# Worked example: searching films with (111) faces for a given surface energy

Among 13 films with (111) faces, we search for one with a surface energy of 2.4 J/m² within 0.1 J/m², calculating each candidate separately with PBEsol in the unnamed code.

Here are the candidates together with their mean nearest-neighbour distance, taken from earlier calculations.

| candidate | crystal structure | film | mean nearest-neighbour distance (Å) |
|---|---|---|---|
| TaCo3(111) | Cu3Au type | 4.1 Å | 2.4191 |
| TiGa3(111) | Cu3Au type | 11.4 Å | 2.6905 |
| FeNi3(111) | Cu3Au type | 4.0 Å | 2.3857 |
| CeAl3(111) | Cu3Au type | 19.9 Å | 2.9594 |
| Rb2OsBr6(111) | Fm-3m | 11.9 Å | 2.7182 |
| Mg2Sc6O(111) | Fm-3m | 15.6 Å | 2.4109 |
| HfRh3(111) | Cu3Au type | 4.5 Å | 2.6368 |
| Cs2SnI6(111) | Fm-3m | 6.7 Å | 3.0926 |
| NaPb3(111) | Cu3Au type | 8.4 Å | 3.3681 |
| Sn(111) | fcc | 8.4 Å | 3.1587 |
| Cu3Au(111) | Cu3Au type | 8.6 Å | 2.5743 |
| TiCo3(111) | Cu3Au type | 4.1 Å | 2.3979 |
| W(111) | bcc | 22.8 Å | 2.6637 |

Earlier results for films with (111) faces show that those with a larger mean nearest-neighbour distance mostly have a lower surface energy. This guides the choice of the next candidate.

1. Starting with Rb2OsBr6(111), the calculation gives a surface energy of 0.1 J/m².
2. As the value falls short of the target, the next candidate should have a smaller mean nearest-neighbour distance. This is FeNi3(111), at 2.3857 Å, which gives 2.4 J/m².

So FeNi3(111) is the answer, with 2.4 J/m², found after two runs.